I looked among 9 crystals of four elements for a volume per atom of 15.762 Å³, within 0.500 Å³. The volume per atom was calculated for one candidate after another, with PBEsol in GPAW 26.7.0. I already had the mean atomic mass for each candidate, as given below.

```
candidate	structure	mean atomic mass (u)
Rb4TiPtF12	P-3m1	45.16
Ca2LaPC	P4mm	52.41
RbKPtI6	F-43m	120.12
Cd4TeSeS2	Pm	90.04
TaNb2Al2W3	C2	121.53
Mn4AlGaC2	P-6m2	42.56
CaMnSeS	Cm	51.51
ZrSi4Ge2C3	P3m1	38.49
Cs2GaAgF6	Fm-3m	55.74
```

For crystals of four elements, earlier results indicate that a higher mean atomic mass mostly goes with a larger volume per atom, and I chose the candidates with this in mind.

The first candidate is CaMnSeS, and its volume per atom comes out as 20.571 Å³. The result lies above the target, so the next candidate was ZrSi4Ge2C3, with a lower mean atomic mass of 38.49 u. Its result is 14.069 Å³. A straight line through the last two results puts the target at a mean atomic mass of about 41.88 u. Of the remaining candidates, Mn4AlGaC2 comes nearest, at 42.56 u. It gives 10.722 Å³. The result for Mn4AlGaC2 moved away from the target, against the rule of thumb, so the mean atomic mass is not all that counts. I continue the search. Since the result is too low, the next candidate has a higher mean atomic mass. I chose Rb4TiPtF12 (45.16 u), which gives 16.077 Å³. This is the crystal sought, with a value that matches 15.762 Å³ within the tolerance.